# Locating the biaxial strain in the (001) plane at which CaVAsO6 (Cm) attains a given density

At which biaxial strain in the (001) plane does the density of CaVAsO6 (Cm) come to 3.31 g/cm³, within 0.01 g/cm³? This was determined from PBEsol calculations performed in Quantum ESPRESSO. Runs are available at -1, -0.5, 0, +0.5 and +1 % and at no other settings.

At 0 %, the initial run gave a value of 3.33 g/cm³. The current result was too high, and given that stretching a crystal usually lowers its density, the appropriate next setting was +1 %. This run returned 3.29 g/cm³.

A linear estimate based on the last two runs places the target near +0.50 %. We therefore calculated at +0.5 %, the closest available setting, and obtained 3.31 g/cm³. With this value inside the tolerance, the search was concluded.